Let us ask at what biaxial strain in the (0001) plane the mean nearest-neighbour distance of AlIn4As2P3 (R3m) equals 2.5226 Å, allowing a tolerance of 0.0010 Å. The answer comes from calculations with PBE, made in VASP 6.6.1. For this question the available settings are -2.4, -1.6, -0.8 and 0 %, and the answer must be drawn from among them.

Starting at 0 %, we find 2.5388 Å. The value so far is too high. Since stretching a crystal usually moves its atoms apart, the next setting lies on the side that corrects this, and it is -0.8 %. It gives 2.5311 Å. A straight line through the last two runs reaches the target at about -1.68 %. The nearest setting available is -1.6 %, which gives 2.5223 Å. The result meets the target of 2.5226 Å within the tolerance, which ends the search after three runs.